This search looks for the pressure at which the maximum zone-centre phonon frequency without LO shift of NbP (I4_1md) hits 418.22 cm⁻¹ to within 1.00 cm⁻¹, using PET-OMAD-S+D3(BJ) as implemented in UPET 0.3.1. The setup allows runs at 0, 2, 4 and 6 GPa and at nothing in between.

The first run, at 0 GPa, gives 401.73 cm⁻¹. The first run sat at one end of the available range and came out too low, so only settings on one side remain. The next run uses 2 GPa and gives 410.42 cm⁻¹. Drawing a straight line through the last two points puts the target near 3.8 GPa. So we go to 4 GPa, which gives 418.91 cm⁻¹. That is close enough to 418.22 cm⁻¹ to count, so the search ends after three runs.

The table below collects every run mentioned so far, kept in the order it was carried out.

| pressure (GPa) | max. phonon at Γ, no LO shift (cm⁻¹) |
|---|---|
| 0 | 401.73 |
| 2 | 410.42 |
| 4 | 418.91 |